Using VASP 6.6.1 and PBEsol, we look for the pressure at which the calculated volume per atom of SiGeC (Ima2) equals 12.455 Å³, allowing a deviation of 0.050 Å³. Only 0, 3, 6 and 9 GPa are available as settings for the runs, and any answer must be chosen from among them.

We begin with a run at 0 GPa, which gives 13.508 Å³. Our current result is too high, and we know that pressure lowers the volume per atom. This tells us which side of the range to search, and the next run, with 3 GPa, gives 13.108 Å³. Fitting a straight line through the last two runs, we expect the target at about 7.9 GPa, so the next run is at 9 GPa, the nearest possible setting. It gives 12.454 Å³. Since the value now falls within the tolerance, no further runs are needed, and the search finishes after three runs.